TeH4C9N2 (C2/m): finding the biaxial strain in the (001) plane for a given volume per atom

Find the biaxial strain in the (001) plane that brings the volume per atom of TeH4C9N2 (C2/m) to 11.18 Å³ within 0.04 Å³. Calculations use HSE06+D3(BJ) in the unnamed code. Calculations can only be run at the following settings: -2, -1, 0, +1 and +2 %.

The first run, at 0 %, gives 10.83 Å³. The value so far is too low. Since stretching a crystal usually gives it more volume, the next setting to try is +1 %, which gives 11.02 Å³.

A straight line through the last two runs reaches the target at about +1.8 %. The nearest available setting is +2 %, which gives 11.20 Å³. The result agrees with the target of 11.18 Å³ within the tolerance, so no further runs are needed.